Matching a target volume per atom within a set of crystals of space group R-3m

Here the aim was a volume per atom of 11.79 Å³, within 0.80 Å³, among 13 crystals of space group R-3m. Each candidate was calculated in turn at the SevenNet-0+D3(BJ) level in SevenNet. Already known for all candidates, the mean atomic mass is shown below.

| candidate | mean atomic mass (u) |
|---|---|
| LaCuO2 | 58.61 |
| Sb2S3 | 67.94 |
| NaYbS2 | 65.04 |
| Al4C3 | 20.57 |
| MgSiN2 | 20.10 |
| BaTl2O2 | 115.62 |
| BiSbTeSe2 | 123.26 |
| LiAlO2 | 16.48 |
| Sb2Se3 | 96.09 |
| Sb2Te3 | 125.26 |
| Y6ScInN8 | 50.33 |
| GaS | 50.89 |
| BaCaF4 | 42.23 |

Earlier results for crystals of space group R-3m show that those with a higher mean atomic mass mostly have a larger volume per atom, and this trend guided the choice of candidates. Starting with Sb2Se3, we obtain a volume per atom of 26.33 Å³. With the value above the target, we turned to Al4C3, whose mean atomic mass is lower at 20.57 u, giving 11.38 Å³. The search among crystals stopped here, with the sought crystal identified after two runs.